At what biaxial strain in the (0001) plane does the volume per atom of SiSe2 (P3_121) come to 24.933 Å³, within 0.040 Å³? This is answered by calculations with PBEsol, carried out in VASP. The data set contains runs for -1, -0.5, 0, +0.5 and +1 %, and for no other settings.

The first run, at 0 %, gives 24.703 Å³. So far the value is too low. It is known that stretching a crystal usually gives it more volume. This points to +1 % as the next setting, and the run there gives 25.151 Å³. The last two runs define a straight line that meets the target at about +0.51 %. The nearest setting available is +0.5 %, where the calculation gives 24.927 Å³. This is within the tolerance, and the search ends after three runs.